The task is to find the strain along [100] under uniaxial stress at which ZrHfSi2O8 (I-4m2) has a volume per atom of 10.99 Å³, within 0.01 Å³. For this, calculations are made with PBEsol in SIESTA 5.4.2. The choice of settings is limited, since a run can be set up only at -1.2, 0, +1.2 and +2.4 %.

At +1.2 %, the first run gives 10.90 Å³.
The result obtained so far is too low. This can be corrected by using the fact that stretching a crystal usually gives it more volume. On that basis +2.4 % is chosen, giving 10.99 Å³.
The target is therefore met within the tolerance, and the search ends here after two runs.